Finding the biaxial strain in the (010) plane that gives Cu2SiSe3 (Cc) a target band gap

At which biaxial strain in the (010) plane does the band gap of Cu2SiSe3 (Cc) reach 0.87 eV, within 0.01 eV? You answer this with r2SCAN calculations in VASP 6.6.1. Only the settings -2.4, -1.6, -0.8 and 0 % are available for runs.

At 0 %, the first calculation yields 0.69 eV. Since the first run sits at an end of the available range and falls short of the target, the search continues on the one side that is left. The next run uses -0.8 % and gives 0.75 eV.

A linear estimate from the last two runs points to about -2.40 %. You take the closest setting, -2.4 %, and get 0.87 eV. With this result the search is complete.